To find which of 9 films with (11-20) faces has a band gap of 1.16 eV within 0.10 eV, we run r2SCAN+D3(BJ)-ATM calculations in the unnamed plane-wave code, one candidate at a time.

From earlier calculations, we have the following values of mean nearest-neighbour distance for the candidates.

<table>
<tr><th>candidate</th><th>crystal structure</th><th>film</th><th>mean nearest-neighbour distance (Å)</th></tr>
<tr><td>Ga2SbAs(11-20)</td><td>P3m1</td><td>8.4 Å</td><td>2.474</td></tr>
<tr><td>KBrO3(11-20)</td><td>R3m</td><td>17.8 Å</td><td>1.886</td></tr>
<tr><td>LaYO3(11-20)</td><td>P-3m1</td><td>3.8 Å</td><td>2.170</td></tr>
<tr><td>KCaCO3F(11-20)</td><td>P-6m2</td><td>7.7 Å</td><td>1.762</td></tr>
<tr><td>KSrCO3F(11-20)</td><td>P-6m2</td><td>13.1 Å</td><td>1.819</td></tr>
<tr><td>CuScO2(11-20)</td><td>R-3m</td><td>6.4 Å</td><td>1.861</td></tr>
<tr><td>HfAl(11-20)</td><td>WC type</td><td>10.7 Å</td><td>2.846</td></tr>
<tr><td>Sc6TeO12(11-20)</td><td>R-3</td><td>9.2 Å</td><td>1.962</td></tr>
<tr><td>Ca2NCl(11-20)</td><td>R-3m</td><td>9.0 Å</td><td>2.432</td></tr>
</table>

Earlier work on films with (11-20) faces suggests a helpful rule for them: where the mean nearest-neighbour distance is larger, the band gap is mostly smaller. This guides the choice.

The first candidate is KSrCO3F(11-20), with a band gap of 4.30 eV.

Since the result is above the target, the next candidate should have a larger mean nearest-neighbour distance. We pick Ga2SbAs(11-20) (2.474 Å), which gives 1.33 eV.

That is too high, so we turn to a crystal with a larger mean nearest-neighbour distance: HfAl(11-20), whose mean nearest-neighbour distance is 2.846 Å. It gives 0.00 eV.

The search ended without a match. Going by the results so far and the rule that guided the search, the wanted crystal should have a mean nearest-neighbour distance between 2.474 Å and 2.846 Å, but none of the untried candidates falls in that range. The closest result was that of Ga2SbAs(11-20), at 1.33 eV.